We're looking through 8 crystals that contain zinc for a band gap of 0.27 eV, with a tolerance of 0.05 eV. The band gap of each candidate is calculated with PW91 in GPAW as we go. One thing to keep in mind is that the structures were relaxed beforehand with a different method, r2SCAN.

What we have to start with is the mean atomic mass of each one:

<table>
<tr><th>candidate</th><th>structure</th><th>mean atomic mass (u)</th></tr>
<tr><td>ZnAg2SiS4</td><td>I-42m</td><td>55</td></tr>
<tr><td>ZnAg2PbS4</td><td>I-42m</td><td>77</td></tr>
<tr><td>ZnAg2GeS4</td><td>I-42m</td><td>60</td></tr>
<tr><td>CaZn3O4</td><td>Pmm2</td><td>38</td></tr>
<tr><td>ZnAg2SnS4</td><td>I-42m</td><td>66</td></tr>
<tr><td>ZnSiBi2</td><td>I-42d</td><td>128</td></tr>
<tr><td>Zn2Cd2HgTe5</td><td>Cm</td><td>119</td></tr>
<tr><td>MgZnSi2As4</td><td>I-4</td><td>56</td></tr>
</table>

Earlier results for crystals that contain zinc show that those with a higher mean atomic mass mostly have a smaller band gap, so we use that to choose.

1. The search opens with ZnAg2PbS4, with a band gap of 0.00 eV.
2. The result lies below the target. The next candidate therefore has a lower mean atomic mass, namely ZnAg2GeS4 at 60 u, and gives 0.59 eV.
3. If the change between the last two results were linear, the target would sit at a mean atomic mass of about 69 u. Among those left, ZnAg2SnS4 is closest at 66 u. It gives 0.27 eV.

So the search is over, since this crystal is the one being looked for.